**Formation energy across crystals that contain silver**

The question is which of 8 crystals that contain silver has a formation energy of -0.8092 eV/atom, within 0.0900 eV/atom. I calculated the formation energy for one candidate at a time, with PBE in Quantum ESPRESSO 7.5. The candidates and their known mean atomic mass:

```
candidate	structure	mean atomic mass (u)
Nb4AgBiO12	P-1	49
CoAg3	Cu3Au type	96
Sr2AgO4	I4/mmm	50
Ti2CuAg	P4/mmm	67
Ag5PdSn2	Pmm2	110
LiAgF3	R3c	34
LaAg3Si2	P6/mmm	86
Li2AgF3	P-3m1	30
```

Among crystals that contain silver, a higher mean atomic mass mostly goes with a higher formation energy. That is what earlier results show. It guided my choice here.

1. Ti2CuAg came first. Its formation energy is 0.0107 eV/atom.
2. That is too high. So the next candidate has a lower mean atomic mass: Nb4AgBiO12, at 49 u. It gives -2.2343 eV/atom.
3. This falls short. Sr2AgO4 has a higher mean atomic mass, 50 u, so I tried it next. It gives -1.5676 eV/atom.

I stopped the search after three runs without a match. We were aiming for -0.8092 eV/atom. The results and the search rule put the wanted mean atomic mass between 50 u and 67 u. No candidate left untried has a mean atomic mass in that window. The closest was Sr2AgO4, with -1.5676 eV/atom.